The maximum atomic spin moment of MnNiP (P-62m) is to be brought to 2.563 μB, within 0.004 μB, by choice of the biaxial strain in the (11-20) plane. Runs at several settings are calculated with PBE in CP2K 2026.2. The calculations were done on structures that had previously been relaxed with PBEsol. No settings other than -1.6, -0.8, 0, +0.8 and +1.6 % are accessible for the runs.

First, 0 % is tried. This gives 2.575 μB. The value is too high. Since the direction is not yet known, -0.8 % is tried next, and 2.553 μB is obtained. The search ends without a setting inside the tolerance. Of the two neighbouring settings -0.8 % and 0 %, whose results enclose the target of 2.563 μB, the closer one is -0.8 %, at 2.553 μB. Linear interpolation between them places 2.563 μB at about -0.44 %.